Calculations with PET-OMat-S in UPET tell us at which strain along [100] under uniaxial stress the density of Nb3AsP2 (Imm2) equals 6.896 g/cm³ within 0.004 g/cm³. The available runs use -2, -1, 0, +1 and +2 %, and nothing lies in between.

We start at 0 % and obtain 6.874 g/cm³. At this point the value is too low. The next run uses -1 %, because stretching a crystal usually lowers its density, and it gives 6.895 g/cm³. That is close enough to the target of 6.896 g/cm³, and the search ends here.